### Tuning the density of GeSnO4 (Cmmm) by pressure

Problem: for GeSnO4 (Cmmm), which pressure brings the density to 6.46 g/cm³ within 0.01 g/cm³? Each trial is a PBE calculation in VASP. We may compute the crystal at 0, 2.5, 5 and 7.5 GPa and at no other setting.

Start at 0 GPa: the result is 6.30 g/cm³.

So far the result is too low, and pressure raises the density. This points to 5 GPa, which gives 6.46 g/cm³. The result meets the target 6.46 g/cm³ within the tolerance, so no further run is needed.